### A scan over the pressure to reach a wanted lattice parameter c for BaZrAl2O6 (R32)

The question here is at which pressure the lattice parameter c of BaZrAl2O6 (R32) reaches 13.1638 Å, within 0.0070 Å. We answer it with rigid-ion Morse calculations in LAMMPS. Runs can be done at 0, 1.5, 3 and 4.5 GPa, but not at any setting in between or beyond.

We start at 3 GPa and get 13.1166 Å. The value we have is too low, and we know that pressure usually shortens the lattice parameters. That points us to 0 GPa. This run gives 13.2110 Å. A linear estimate from the last two runs points to about 1.5 GPa. We use 1.5 GPa, the nearest setting we can run, and obtain 13.1626 Å. That falls close enough to 13.1638 Å, and the search is done.